Matching a required surface energy within films that contain indium

Which of 8 films that contain indium has a surface energy of 0.19 J/m², within 0.03 J/m²? The surface energy is calculated with PBE in Quantum ESPRESSO for one candidate at a time. The table below lists the mean nearest-neighbour distance of every candidate, taken from earlier calculations.

```
candidate        crystal structure    film  mean nearest-neighbour distance (Å)
YInN2(001)                I4_1/amd   7.0 Å                                 2.32
InCuAgPd(11-20)               P3m1   7.6 Å                                 2.63
YSc2In2N5(110)                I4mm   7.0 Å                                 2.25
InGaZnO4(11-20)                R3m   5.0 Å                                 1.95
InSb(110)              zinc blende   9.4 Å                                 2.86
InTe(001)                rock salt  18.9 Å                                 3.10
Sc2InN3(10-10)               P-3m1  11.2 Å                                 2.14
Ga2InAsP2(100)                Imm2   8.1 Å                                 2.42
```

For films that contain indium, earlier results indicate that the mean nearest-neighbour distance and the surface energy mostly move in opposite directions: a larger mean nearest-neighbour distance tends to accompany a smaller value of surface energy. The choice of candidates follows this. The first candidate is Sc2InN3(10-10), with a surface energy of 2.61 J/m². Because the result is too high, InTe(001) is calculated next. Its mean nearest-neighbour distance of 3.10 Å is larger, and it yields 0.19 J/m². With this result the search for a crystal matching 0.19 J/m² is complete.